This section seeks the biaxial strain in the (001) plane that brings the band gap of AlGaIn2N4 (I-4) to 1.02 eV within 0.02 eV, using a series of PBE calculations in GPAW 26.7.0. Prior to these calculations, all structures were relaxed with PBEsol. The set of settings at which calculations were possible is limited to -1.5, 0, +1.5 and +3 %.

A first run is made at +3 %, giving 0.78 eV. A value that is too low at an extreme setting leaves only one direction open. Accordingly, +1.5 % was examined next, and it gave 0.89 eV. The last two results, joined by a straight line, indicate a setting of about −0.3 %. The next run uses the closest available value, 0 %, and gives 1.02 eV. Since this agrees with the target of 1.02 eV to within the tolerance, the search concludes after three runs.